**Share of Si replaced by Hf needed for a given volume per atom of Si2GeN4 (Pm)**

For Si2GeN4 (Pm), the share of Si replaced by Hf is adjusted until the volume per atom comes to 11.3 Å³, within 0.2 Å³. The volume per atom is calculated with PBEsol in GPAW. Runs are available only at 0, 25, 50, 75 and 100 %.

Run one is at 25 % and gives 12.1 Å³. This lies above the target. A single run cannot show the trend, so the next run is at 0 %. The result is 11.2 Å³. The search finished after two runs. The last result is within the tolerance.